Among crystals that contain tin, a crystal with the wanted band gap

Goal: find, among 10 crystals that contain tin, a crystal whose band gap is 1.0 eV give or take 0.1 eV. Method: PBEsol, code: CP2K 2026.2, one crystal per run. Keep in mind that the geometries were taken from a PBE relaxation done beforehand.

The candidates and their known mean atomic mass are listed in the table below.

\begin{tabular}{lr}
\hline
candidate & mean atomic mass (u) \\
\hline
ZnSnN2 (P-4m2) & 53.03 \\
Si4SnC5 (R3m) & 29.11 \\
MnCu2SnTe4 (I-42m) & 101.39 \\
Si3SnC2 (I-4m2) & 37.83 \\
GeSnPbC (Pmm2) & 102.64 \\
HfSnO4 (Cmmm) & 60.20 \\
Ca2TiSnO6 (Pmm2) & 34.27 \\
BaSn3Pb2O9 (P4/mmm) & 70.12 \\
Ge11Sn (Cm) & 76.47 \\
Sr2TiSnO6 (P4/mmm) & 43.78 \\
\hline
\end{tabular}

A useful guide for crystals that contain tin: in earlier results, a higher mean atomic mass mostly came with a smaller band gap. We choose candidates with this in mind.

We start with MnCu2SnTe4, which gives 0.0 eV. To bring the value up we choose a lower mean atomic mass: Ge11Sn has 76.47 u and gives 0.0 eV. The result is below the target. We move to a lower mean atomic mass and pick ZnSnN2 (53.03 u), which gives 0.0 eV. Below target, so we go to Ca2TiSnO6, whose mean atomic mass is lower at 34.27 u. Result: 2.5 eV. A straight line through the last two results puts the target at a mean atomic mass of about 45.53 u. Of the candidates left, Sr2TiSnO6 comes nearest (43.78 u), and it gives 1.8 eV. This search ended without a match. Going by the results so far and the rule that guided the search, the crystal we want should have a mean atomic mass between 43.78 u and 53.03 u, but none of the candidates we have not yet tried falls in that range. The closest we came was Sr2TiSnO6, at 1.8 eV.